I looked for a minimum direct gap of 3.0 eV, within 0.1 eV, among 10 crystals that contain tin. Each candidate was calculated in turn, using r2SCAN+D3(BJ)-ATM in the unnamed plane-wave code. Earlier calculations give the volume per atom for each candidate:

```
candidate               volume per atom (Å³)
SnH20Se2C8Cl4 (P2_1/c)                  11.8
Sn3Se4S2 (C2/m)                         25.5
MgSnO3 (R-3)                            11.2
Mg3CdSiSnO8 (R3m)                       11.0
Sn2Sb2O7 (Fd-3m)                        13.2
ZrHf2Si4SnO16 (Immm)                    10.1
SnSiO4 (P-42_1m)                         9.8
MgCdSn2P4 (I-4)                         25.0
ZnAg2SnS4 (Pmn2_1)                      22.7
SnS2 (CdI2 type)                        23.2
```

Among crystals that contain tin, a larger volume per atom mostly goes with a smaller minimum direct gap. That guides the choice here.

The first run was for Sn3Se4S2. It gave a minimum direct gap of 1.4 eV. That falls short. A crystal with a smaller volume per atom should help, so I ran Sn2Sb2O7, whose volume per atom is 13.2 Å³. It gave 2.7 eV. A linear estimate from the last two results points to a volume per atom near 10.4 Å³. The closest remaining candidate is ZrHf2Si4SnO16 (10.1 Å³). The result was 2.8 eV. The value was too low, so the next candidate needed a smaller volume per atom. SnSiO4 has 9.8 Å³. Its result was 3.0 eV. This one fits, so I stopped here.